This search goes through 13 crystals that contain gallium looking for a minimum direct gap of 2.930 eV (tolerance 0.100 eV). Each candidate is calculated on its own, using LAK in VASP 6.6.1. The structures used here were relaxed with PBE first.

Known mean atomic mass values for the candidates:

| candidate | mean atomic mass (u) |
|---|---|
| AlGaIn2As4 (Fmm2) | 78.25 |
| GaInN2 (P3m1) | 53.14 |
| Ga4BiP3 (P-4m2) | 72.60 |
| Al3GaSb2As2 (Fmm2) | 68.00 |
| GaIn3O6 (Cm) | 51.02 |
| Y2Sc2GaN5 (R3m) | 40.75 |
| ScGa2B3N6 (P3m1) | 25.07 |
| Al2GaSbAs2 (Cm) | 65.88 |
| Al2Ga3Sb5 (I-4m2) | 87.19 |
| GaInO3 (R-3) | 46.51 |
| Ga2Se3 (Cc) | 75.27 |
| AlGa2InSe6 (R3) | 75.51 |
| ScGaSnO5 (P2/m) | 39.17 |

Earlier work on crystals that contain gallium suggests a rule of thumb: where the mean atomic mass is higher, the minimum direct gap is mostly smaller. We follow it here. First candidate: Al3GaSb2As2, with a minimum direct gap of 1.168 eV. Below target. Next is ScGa2B3N6, with a lower mean atomic mass (25.07 u). Result: 2.966 eV. ScGa2B3N6 meets the target with 2.966 eV, after two runs.